### Locating the biaxial strain in the (100) plane at which Ni4B3 (C2/c) reached the desired volume per atom

The question was at which biaxial strain in the (100) plane the volume per atom of Ni4B3 (C2/c) would reach 8.569 Å³, within 0.030 Å³. Calculations with PBE in VASP 6.6.1 were used to answer it. No settings other than -3, -1.5, 0, +1.5 and +3 % could be used for the runs.

A first run was made at +1.5 %. It gave 8.715 Å³. The current result was too high. As stretching a crystal usually gives it more volume, the setting was moved to 0 %, where the value came out at 8.550 Å³. With this value inside the tolerance, the search was complete after two runs. Interpolated between the runs, the setting for exactly 8.569 Å³ came out at about +0.17 %.